For CsPbBr3 (cubic perovskite), the share of Br replaced by I giving a density of 4.496 g/cm³, within 0.006 g/cm³, is located through PBE calculations in CP2K. The available settings are limited to 0, 16.7, 66.7, 83.3 and 100 %. No other values can be run.

Starting at 100 % gives 4.518 g/cm³. The first run already used a setting at the end of the range, and its value came out too high. That leaves only the settings on one side of it, so the next run uses 83.3 %. It gives 4.506 g/cm³. The last two runs, joined by a straight line, meet the target at roughly 69 %. The next run is at 66.7 %: 4.492 g/cm³. The target is met within the tolerance, which ends the search.